Target: lattice parameter c of Sb2TeSe2 (R-3m) equal to 27.83 Å, tolerance 0.03 Å. Variable: pressure. Method: MACE-MPA-0+D3(BJ). Program: MACE. Runs are available only at the following settings: 0, 0.5, 1 and 2 GPa.

Run 1, at 0 GPa: 28.35 Å. Because pressure usually shortens the lattice parameters, and the value obtained so far is too high, the search moves to 1 GPa. This run gives 28.07 Å. A straight line through the two most recent results crosses the target at approximately 1.86 GPa. Calculated at 2 GPa: 27.85 Å. This is within the tolerance, and the search ends.